Biaxial strain in the (110) plane required for a given volume per atom of LiNiO2 (P4/mmm)

For LiNiO2 (P4/mmm), the biaxial strain in the (110) plane is adjusted until the calculated volume per atom lies within 0.01 Å³ of 8.11 Å³. All runs use PBE in VASP 6.6.1. Runs can be performed at -0.75, 0, +0.75 and +1.5 %, and at no other setting.

The search begins at 0 %, where the value obtained is 8.04 Å³. It is known that stretching a crystal usually gives it more volume. With the present value too low, the next run uses +1.5 % and gives 8.19 Å³. A straight line through the two most recent runs puts the target at roughly +0.70 %. The next run uses +0.75 %, the closest possible setting, and yields 8.11 Å³. The tolerance is met, and no further runs are needed. The search took three runs.